A screen of crystals that contain antimony for a target band gap

Among 10 crystals that contain antimony, we look for one with a band gap of 0.6 eV, within 0.1 eV, calculating the band gap with HSE06 in VASP for one candidate at a time. The geometries used throughout were relaxed beforehand with r2SCAN, a different method from the one used for the properties. We start from the mean atomic mass, known in advance for all candidates:

```
candidate	mean atomic mass (u)
Al4Sb2AsP (Cm)	57.2
KMgSb (P4/nmm)	61.7
NaLi2LaSb2 (P-3m1)	69.9
NiSb2O6 (P-31m)	44.2
Ga5Sb3As2 (Imm2)	86.4
Mg3Si2GeSb6 (P31m)	77.7
Al2GaSbN2 (Cm)	45.6
TaSbO5 (Cmcm)	54.7
In2BiSb (P-4m2)	140.1
Al3Sb2P (Imm2)	59.2
```

Among crystals that contain antimony, a higher mean atomic mass has mostly gone together with a smaller band gap in earlier results. This trend guides which candidate we try next.

The search starts with Al4Sb2AsP, which gives 1.1 eV. To bring the result down, we pick a crystal with a higher mean atomic mass, namely NaLi2LaSb2 (69.9 u), and obtain 0.6 eV. That result lies within the tolerance, which makes this crystal the one sought. The search took two runs in total.